## Search over pressure for a target density in Ti3VSi4 (Pm)

We have been determining, by calculation with PBEsol in VASP, which pressure gives Ti3VSi4 (Pm) a density of 4.994 g/cm³ to within 0.020 g/cm³. Our runs are restricted to 0, 5, 10, 15 and 20 GPa, which means any answer must come from among these points.

We began at 10 GPa and obtained 4.781 g/cm³. The value obtained so far was too low, and since pressure raises the density, the search moved to 20 GPa, which gave 5.003 g/cm³. Since this is within the tolerance, the search was complete.